The question here is which biaxial strain in the (010) plane gives MgAl2O4 (Imma) a mean nearest-neighbour distance of 1.8482 Å, within 0.0020 Å. We calculate the mean nearest-neighbour distance with PET-OMat-S, using UPET. Only the settings -1.2, 0, +1.2 and +2.4 % are open to us for calculations.

At 0 %, our first run yields 1.8598 Å. So far the result is too high. We know that stretching a crystal usually moves its atoms apart. This points to -1.2 %, which yields 1.8490 Å. With 1.8490 Å at -1.2 %, the search reaches its target. It needs two runs.